On the pressure required for a given minimum direct gap of LiInCl4 (R-3m)

Calculations with HSE06@PBE, performed in GPAW 26.7.0, are used to determine the pressure at which LiInCl4 (R-3m) attains a minimum direct gap of 4.06 eV, to within 0.02 eV. Prior to these calculations, all structures were relaxed with PBEsol. The set of settings at which calculations were possible is limited to 0, 2, 4 and 6 GPa.

The starting point is 0 GPa, for which the calculation returns 3.75 eV.
A value that is too low at an extreme setting leaves only one direction open. Accordingly, 2 GPa was examined next, and it gave 3.90 eV.
The last two results, joined by a straight line, indicate a setting of about 4.1 GPa. The next run uses the closest available value, 4 GPa, and gives 4.02 eV.
The last step moved the value in the right direction but not far enough, so the next calculation goes further, to 6 GPa. It gives 4.06 eV.
Since this agrees with the target of 4.06 eV to within the tolerance, the search concludes after four runs.

The runs described above are collected in the following table, in the order in which they were carried out.

| pressure (GPa) | minimum direct gap (eV) |
|---|---|
| 0 | 3.75 |
| 2 | 3.90 |
| 4 | 4.02 |
| 6 | 4.06 |